A search over crystals that contain titanium for a target formation energy

Among 11 crystals that contain titanium, which one has a formation energy close to −0.63 eV/atom? We accept anything within 0.10 eV/atom. Each run is a PBEsol calculation in Quantum ESPRESSO. From earlier calculations, we already know the mean nearest-neighbour distance of each candidate. Here they are.

| candidate | mean nearest-neighbour distance (Å) |
|---|---|
| Ti4NbN5 (I4/mmm) | 2.0882 |
| Ti8Cr (I4/mmm) | 2.6542 |
| Sr2TiCoO6 (P4/mmm) | 2.0461 |
| HfTi2WO8 (P2) | 1.9587 |
| TiNb (CsCl type) | 2.7905 |
| Ti3AlC (Pm-3m) | 2.2415 |
| TiNbMo2 (Heusler) | 2.7365 |
| MgTiPtO4 (Imma) | 1.9896 |
| TiCu (WC type) | 2.6461 |
| LiLaTiNbO6 (F-43m) | 2.1066 |
| HfTiSn2O6 (Amm2) | 1.9662 |

Earlier results for crystals that contain titanium show a trend. Those with a larger mean nearest-neighbour distance mostly have a higher formation energy. We use this to guide the choice.

1. Take HfTiSn2O6 first. It gives −2.46 eV/atom.
2. The value is below the target. Next comes a crystal with a larger mean nearest-neighbour distance: TiCu, at 2.6461 Å. Its result is 0.09 eV/atom.
3. Above target. We go to LiLaTiNbO6, with its smaller mean nearest-neighbour distance of 2.1066 Å, and get −2.93 eV/atom.
4. That is too low. So we want a crystal whose mean nearest-neighbour distance is larger. We take Ti3AlC, with a mean nearest-neighbour distance of 2.2415 Å. It gives −0.65 eV/atom.

The target of −0.63 eV/atom is met by Ti3AlC, with −0.65 eV/atom.